Exercise: at which biaxial strain in the (0001) plane does the minimum direct gap of Si5Ge (P3m1) reach 0.84 eV, within 0.03 eV? We answer this with calculations using PBEsol in GPAW 26.7.0. Only the following settings can be computed: 0, +0.75, +1.5 and +2.25 %.

Start with 0 %. The calculation returns 1.35 eV. Step 2. The value from the first run is too high. That run used an end setting, so all remaining settings lie on one side of it. We take +1.5 % next. The result is 1.03 eV.

By a linear estimate, the target is reached at about +2.39 %. We take +2.25 %, the nearest setting. The run gives 0.85 eV. That is within the tolerance, and no further run is needed.

All runs so far are collected in the following table, in order.

| strain (%) | minimum direct gap (eV) |
|---|---|
| 0 | 1.35 |
| 1.5 | 1.03 |
| 2.25 | 0.85 |